Target: volume per atom equal to 24.1 Å³ within 0.6 Å³, among 12 crystals that contain tin. Method PET-MAD-S 1.6+D3(BJ), code UPET 0.3.1, one candidate per run. The table lists the candidates and their mean atomic mass, which is known in advance.

```
candidate     structure  mean atomic mass (u)
MoSnS4              I-4                    57
CdSnAs2           I-42d                    95
Sn2SeS3              Cm                    69
SnPbO2           P4/nmm                    89
SnPbSbP             R3m                   120
Ge2SnN4          P2_1/m                    46
ZnSnS3              R3c                    56
ZrHfSn2Se8           C2                    95
Si2Ge3Sn7          P3m1                    92
CdCu2SnSe4        I-42m                    84
SnC         zinc blende                    65
Sn4SeS7              Pm                    65
```

For crystals that contain tin, previous results show a trend: higher mean atomic mass, mostly larger volume per atom. The choice of candidates follows it.

The first run, for Ge2SnN4, gives 13.6 Å³. Too low, so next a crystal with a higher mean atomic mass: CdCu2SnSe4 (84 u), which gives 24.1 Å³. That is close enough to 24.1 Å³ to be within the tolerance, so this crystal is the one sought.